# Exercise: finding a wanted longitudinal speed of sound among crystals that contain antimony

Problem: which of 13 crystals that contain antimony has a longitudinal speed of sound of 5.56 km/s, within 0.08 km/s? We calculate the longitudinal speed of sound one candidate at a time, with PBEsol in VASP. The table lists the volume per atom of each candidate. These values come from earlier calculations.

```
candidate,structure,volume per atom (Å³)
Sc4Sb3As,Pm-3m,23.4
CuPtSb2,P-3m1,19.8
RuSbAs,Pmn2_1,18.8
GaIn3SbP3,Pm,26.2
K3NaMg4Sb4,I4mm,30.4
Mg6Sb3As,R-3m,27.3
Na3Li3Sb2,P-6m2,24.4
NbIn2SbO8,Cm,14.3
CoSbS,P2_13,15.9
Ca6Sb2AsN,Fm-3m,26.5
In4SbP2N,Pmm2,24.3
Al4GaSb3P2,R3m,25.4
Al3SbAsP,P3m1,24.1
```

Earlier results for crystals that contain antimony show a trend. Those with a larger volume per atom mostly have a lower longitudinal speed of sound. We use this to guide the choice.

1. A first calculation for Al4GaSb3P2 yields a longitudinal speed of sound of 5.24 km/s.
2. The last result lies below the target. We pick Sc4Sb3As, since its volume per atom of 23.4 Å³ is smaller. Its result is 4.85 km/s.
3. The rule of thumb fails for Sc4Sb3As. Its result lies further from the target. The volume per atom is only a rough guide, and we continue. We are below the target. We therefore move to a smaller volume per atom. The candidate RuSbAs has 18.8 Å³ and gives 5.60 km/s.

We are done. The answer is RuSbAs, with 5.60 km/s. In total we made three runs.